## Finding the biaxial strain in the (0001) plane that gives Sb2S3 (R-3m) the wanted density

The aim is to find the biaxial strain in the (0001) plane at which Sb2S3 (R-3m) reaches a density of 4.731 g/cm³, to within 0.005 g/cm³. We use PBE+D3(BJ) calculations, run in VASP. Calculations are only available at the following settings: -1, -0.5, 0, +0.5 and +1 %.

To begin with, we calculate at 0 % and get 4.780 g/cm³. So far the result is too high. We know that stretching a crystal usually lowers its density, and that points the search toward +0.5 %. The run with +0.5 % gave 4.756 g/cm³.

The linear estimate from the last two runs is about +1.02 %. The nearest setting we can use is +1 %, and it gives 4.734 g/cm³. That is within the tolerance, so the search stops here.